The question addressed was at what thickness of a film with (110) faces the electron affinity of Li2Se (antifluorite) would be 1.74 eV, with a tolerance of 0.01 eV. It was answered by a series of MS2 calculations in GPAW 26.7.0. Before these calculations, the structures were relaxed with r2SCAN. Runs were possible only at the following settings: 4.3, 8.5, 12.8 and 17 Å.

A first calculation was carried out at 4.3 Å and gave 1.72 eV.

Because the opening run sat at an extreme of the range and its result fell short of the target, the search continued from the one side left open. Setting 12.8 Å was tried next and yielded 1.76 eV.

The results at 4.3 Å and 12.8 Å bracketed the target. A run at 8.5 Å, which lay between them, gave 1.74 eV.

This value satisfied the tolerance set for the target, and the search finished after three runs in total.